## A prescribed band gap for Al4AsP3 (R3m) and the strain along [1-100] under uniaxial stress required to reach it

It is asked at which strain along [1-100] under uniaxial stress the band gap of Al4AsP3 (R3m) reaches 1.28 eV, within 0.02 eV. The question is answered by calculations with r2SCAN+D3(BJ) in VASP. Relaxation of the crystal structures had been carried out with PBE before the present calculations were made. The settings open to calculation are restricted to -3, -2, -1 and 0 %.

At 0 %, the first run yields 1.67 eV. A value that is too high was obtained in the first run, which used the end point of the range of settings. The remaining settings all lie on one side of it, and −2 % is taken next. It gives 1.42 eV. A straight line through the last two runs reaches the target at about −3.1 %. The nearest available setting is −3 %, which gives 1.29 eV. The deviation from the target of 1.28 eV is within the tolerance, so the search stops here, after three runs in all.